Comparing crystals that contain scandium against a target band gap

The question is which of 10 crystals that contain scandium has a band gap of 2.01 eV, within 0.08 eV. To answer it, the band gap is calculated with PBE in VASP 6.6.1, one candidate after the other.

Earlier calculations give the mean nearest-neighbour distance for every candidate, as shown in the table.

| candidate | mean nearest-neighbour distance (Å) |
|---|---|
| YScTa2O8 (I-4) | 1.9619 |
| YSc2N3 (P-3m1) | 2.3110 |
| RbMgScN2 (P-4m2) | 2.3447 |
| Y2ScAlN4 (Cm) | 2.1550 |
| Sc2Au2Sn (P4/mbm) | 2.8555 |
| ScTlS2 (R-3m) | 2.7636 |
| NaScTi2O6 (I-42m) | 2.0340 |
| Sc2AlGaN4 (Cm) | 2.1225 |
| LuSc3AlN5 (R3m) | 2.2297 |
| ScAlIn2O6 (P-6m2) | 2.0229 |

The choice here is guided by earlier results for crystals that contain scandium: a larger mean nearest-neighbour distance mostly comes with a smaller band gap.

Calculating YSc2N3 first gives a band gap of 0.00 eV.

This is too low, so a crystal with a smaller mean nearest-neighbour distance is tried next: ScAlIn2O6, whose mean nearest-neighbour distance is 2.0229 Å. It gives 2.03 eV.

This crystal is the one that was looked for, and the search ends here.